# Adjusting the strain along [100] under uniaxial stress to set the uniaxial stress of ReMo3S8 (Imm2)

We seek the strain along [100] under uniaxial stress at which ReMo3S8 (Imm2) has a uniaxial stress of 2.54 GPa, to within 0.30 GPa, and determine it with PBE+D3(BJ) calculations in VASP. Calculations are available only at the following settings: -1.5, -0.75, +0.75 and +1.5 %.

The search starts at -0.75 %, where the calculation gives -1.39 GPa.

It helps here to recall that more stretching needs more tensile stress. The value obtained so far is too low, so the next run uses +1.5 %, on the side this indicates, and yields 2.33 GPa.

This is close enough to the target, and no further run is needed.